Which of the crystals that contain sulfur has the wanted volume per atom

Which of 14 crystals that contain sulfur has a volume per atom of 23.25 Å³, within 0.40 Å³? The volume per atom is calculated with MACE-MPA-0+D3(BJ) in MACE, one candidate at a time.

The table lists the mean atomic mass of each candidate, which is already known.

| candidate | structure | mean atomic mass (u) |
|---|---|---|
| SnSeS | P2/m | 77 |
| ZnSO4 | F-43m | 27 |
| KSbS2 | R-3m | 56 |
| Hf2Sn2Se3S5 | Cm | 83 |
| W2TeSe2S | Cm | 114 |
| Ga4TeSeS2 | P3m1 | 69 |
| HfSnSe2S2 | P2/m | 87 |
| BeS | P-3m1 | 21 |
| P2H2C9S2Cl2 | P-1 | 18 |
| Sb2S2O | P4/nmm | 65 |
| MgZn2S3 | P3m1 | 42 |
| ZrHf2SeS5 | P3m1 | 76 |
| ZnS | zinc blende | 49 |
| ScBiTe2S | R3m | 108 |

In earlier results for crystals that contain sulfur, crystals with a higher mean atomic mass mostly show a larger volume per atom, and the candidates are chosen accordingly.

1. BeS is the first candidate. Its volume per atom is 15.03 Å³.
2. Too low. Next comes HfSnSe2S2, whose mean atomic mass is higher at 87 u, and it gives 23.70 Å³.
3. Drawing a straight line through the last two results points to a mean atomic mass of about 84 u. Hf2Sn2Se3S5, with 83 u, is nearest among those left and gives 23.13 Å³.

This is within the tolerance of the target, so this crystal is the one sought.